The question here is at which biaxial strain in the (001) plane the volume per atom of SiSn (Cm) reaches 26.88 Å³, within 0.04 Å³. We answer it with MACE-MPA-0+D3(BJ) calculations in MACE 0.3.16. The calculations are restricted to the following settings: -1, 0, +1 and +2 %.

Starting at 0 %, we obtain 26.40 Å³.

Because stretching a crystal usually gives it more volume, a result that is too low tells us which side of the range to try next. We therefore choose +1 % and obtain 26.63 Å³.

Drawing a straight line through the two most recent points gives roughly +2.1 % for the target. The closest setting we can use is +2 %, and it yields 26.88 Å³.

The result is close enough to the target of 26.88 Å³, and the search stops after three runs.